### A search among crystals of space group C222 that contain germanium for a given maximum zone-centre phonon frequency without LO shift

The search covers 13 crystals of space group C222 that contain germanium, with a target maximum zone-centre phonon frequency without LO shift of 256.39 cm⁻¹ and a tolerance of 30.00 cm⁻¹. The maximum zone-centre phonon frequency without LO shift of one candidate at a time is calculated with MACE-MPA-0 in MACE. Known values of mean atomic mass for all candidates are given below.

<table>
<tr><th>candidate</th><th>mean atomic mass (u)</th></tr>
<tr><td>Ti2NbSi4Ge2</td><td>50</td></tr>
<tr><td>GeC2O6</td><td>21</td></tr>
<tr><td>Ti2MoSi4Ge2</td><td>50</td></tr>
<tr><td>Ti2GeO6</td><td>29</td></tr>
<tr><td>Hf2GeO6</td><td>58</td></tr>
<tr><td>GaGe2Sb3Se8</td><td>87</td></tr>
<tr><td>Zr2HfGeS8</td><td>58</td></tr>
<tr><td>ZrHfGe2O8</td><td>45</td></tr>
<tr><td>Ge2BiSb3S8</td><td>70</td></tr>
<tr><td>Ta2NbGe6</td><td>99</td></tr>
<tr><td>GePb2O6</td><td>65</td></tr>
<tr><td>Zr2GeO6</td><td>39</td></tr>
<tr><td>Ge2SnO6</td><td>40</td></tr>
</table>

As a guide, earlier data on crystals of space group C222 that contain germanium show that the maximum zone-centre phonon frequency without LO shift is mostly lower for those whose mean atomic mass is higher.

The search starts with Ti2MoSi4Ge2, which gives 370.53 cm⁻¹. This is above the target, so the next candidate has a higher mean atomic mass: Hf2GeO6, with a mean atomic mass of 58 u. It gives 893.94 cm⁻¹. The result of Hf2GeO6 did not follow the working rule and moved away from the target. Other factors besides the mean atomic mass are involved, and further candidates are calculated. Since the value exceeds the target, a crystal with a higher mean atomic mass is chosen next. This is Ta2NbGe6, at 99 u, which gives 248.20 cm⁻¹. The result agrees with the target of 256.39 cm⁻¹ within the tolerance. The search ends with this crystal.